### Adjusting share of Mg replaced by Zn to reach a target band gap in MgO (rock salt)

This search finds the share of Mg replaced by Zn that brings the band gap of MgO (rock salt) to 1.923 eV, with a tolerance of 0.100 eV. All runs were done with PBE in CP2K. Keep in mind that the geometries come from an earlier relaxation with PBEsol. For this question, the choice is limited to 0, 25, 50, 75 and 100 %, since those are the only settings at which runs are possible.

Run 1 is at 0 % and yields 4.621 eV.

Starting from an extreme setting, the first result was too high. Settings on that side are exhausted by definition, so we move inward to 25 %. The result there is 2.218 eV.

The direction was right, but the step was too short. The next run, further on at 50 %, gives 1.577 eV.

Neither 25 % nor 50 % gives a result within the tolerance, although the target of 1.923 eV falls between them and no setting lies in between. The nearer one is 25 %, with 2.218 eV. Linear interpolation suggests the target would be reached at about 37 %.

The table below lists all runs described above, in the order in which they were made.

| share replaced (%) | band gap (eV) |
|---|---|
| 0 | 4.621 |
| 25 | 2.218 |
| 50 | 1.577 |